We look for the pressure that gives AlSb (zinc blende) an elastic constant C11 of 105.31 GPa, within 3.00 GPa, using PBEsol calculations in Quantum ESPRESSO. For this exercise, the available settings are limited to 0, 2, 4 and 8 GPa.

The search begins at 0 GPa, which gives 80.74 GPa. Since the starting setting was an extreme one and its result came out too low, the search can only move in one direction. Trying 2 GPa gives 88.89 GPa.

The last step went the right way but not far enough, so the next run is at 8 GPa. It gives 110.76 GPa. Since the results at 2 GPa and 8 GPa lie on either side of the target, 4 GPa is tried next and gives 96.54 GPa. Since 105.31 GPa lies between the results for the adjacent settings 4 GPa and 8 GPa, and neither is within the tolerance, no available setting fits. The best we can report is 8 GPa, giving 110.76 GPa. Linear interpolation between the two suggests about 6.5 GPa.